Which of the 11 crystals of four elements reaches a formation energy of -0.4954 eV/atom, within 0.0800 eV/atom? To answer this, PBEsol calculations in VASP 6.6.1 are run for one candidate at a time.

For each candidate, the mean nearest-neighbour distance is already known from earlier calculations:

\begin{tabular}{lr}
\hline
candidate & mean nearest-neighbour distance (Å) \\
\hline
Ga3InAs2P2 (Cm) & 2.3986 \\
Al2Ga2SbAs3 (P-4m2) & 2.4928 \\
Ba3TaRhO7 (I4mm) & 2.1609 \\
YNi2GeB2 (I4/mmm) & 2.1513 \\
Co2NiPd2Si10 (Immm) & 2.3235 \\
LaPt2GeSn (Pmm2) & 2.7044 \\
LiScRu2O6 (I-42m) & 1.9863 \\
CaFePb2O4 (Pmmm) & 2.1231 \\
MgCu3HgS5 (R3m) & 2.2758 \\
MnFeCoPt (Pmm2) & 2.4482 \\
Ba2CoMoO6 (P4/mmm) & 2.0972 \\
\hline
\end{tabular}

Earlier results for crystals of four elements show that those with a larger mean nearest-neighbour distance mostly have a higher formation energy, and this guides the choice.

Starting with CaFePb2O4, the calculation gives -1.3254 eV/atom. This is too low, so a crystal with a larger mean nearest-neighbour distance is next: Co2NiPd2Si10, with 2.3235 Å. It gives -0.4535 eV/atom. That value lies close enough to -0.4954 eV/atom, and this crystal ends the search after two runs.